# Biaxial strain in the (100) plane needed for a chosen volume per atom in CsRb (P4/mmm)

The aim here is to find the biaxial strain in the (100) plane at which CsRb (P4/mmm) has a volume per atom of 105.44 Å³, give or take 0.20 Å³. Each run uses PW91 in GPAW. Runs can be done only at 0, +1, +2 and +3 %, and at no other settings.

We start at 0 %, which gives 102.28 Å³. The current value is too low. It is known that stretching a crystal usually gives it more volume, so +2 % is the sensible next setting. It gives 105.55 Å³. This result is within tolerance, and the search is done.